The aim is a volume per atom of 16.605 Å³ for TiAg (P4/nmm), within 0.004 Å³. The strain along [001] under uniaxial stress required is searched for with PBEsol in VASP. No settings other than 0, +0.75, +1.5 and +2.25 % were considered in the runs.

Starting at 0 %, a value of 16.578 Å³ is obtained. So far the value is too low. +1.5 % is tried next, since stretching a crystal usually gives it more volume. It gives 16.635 Å³. From the last two runs, a straight line suggests about +0.71 %. The closest setting available is +0.75 %, which yields 16.606 Å³. With this, the tolerance is satisfied. In total, three runs were made.